## Search among crystals that contain gallium for a set formation energy

The aim is to find which of 14 crystals that contain gallium has a formation energy of −0.580 eV/atom, to within 0.100 eV/atom. The formation energy is calculated for one candidate at a time with WC in SIESTA. For reference, the table below lists the mean nearest-neighbour distance of every candidate from previous calculations.

<table>
<tr><th>candidate</th><th>structure</th><th>mean nearest-neighbour distance (Å)</th></tr>
<tr><td>Al2Ga3InSb6</td><td>P3m1</td><td>2.69</td></tr>
<tr><td>LaZn2GaAs</td><td>P4/nmm</td><td>2.65</td></tr>
<tr><td>Ga3As2P</td><td>Pmn2_1</td><td>2.41</td></tr>
<tr><td>Al2Ga3InP6</td><td>P3m1</td><td>2.39</td></tr>
<tr><td>ScGaO3</td><td>P3m1</td><td>2.01</td></tr>
<tr><td>GaIn2Cu3O6</td><td>C2/m</td><td>1.91</td></tr>
<tr><td>GaCu6Sn</td><td>P-3m1</td><td>2.55</td></tr>
<tr><td>Ga4As3F3</td><td>Cm</td><td>2.14</td></tr>
<tr><td>GaCuS2</td><td>P3m1</td><td>2.29</td></tr>
<tr><td>Lu2AlGaO6</td><td>Cm</td><td>1.94</td></tr>
<tr><td>ScAlGaInO6</td><td>R3</td><td>1.97</td></tr>
<tr><td>ScGaO3</td><td>R-3c</td><td>1.88</td></tr>
<tr><td>Al2Ga3InAs6</td><td>P3m1</td><td>2.49</td></tr>
<tr><td>GaN</td><td>wurtzite</td><td>1.96</td></tr>
</table>

For crystals that contain gallium, previous results suggest that the formation energy is mostly higher when the mean nearest-neighbour distance is larger, and the candidates are chosen with this in mind.

Ga3As2P is tried first and gives −0.342 eV/atom.

As the result is too high, the search moves to a smaller mean nearest-neighbour distance, choosing GaCuS2 (2.29 Å). This gives −0.511 eV/atom.

That matches the target of −0.580 eV/atom, and the search stops after two runs.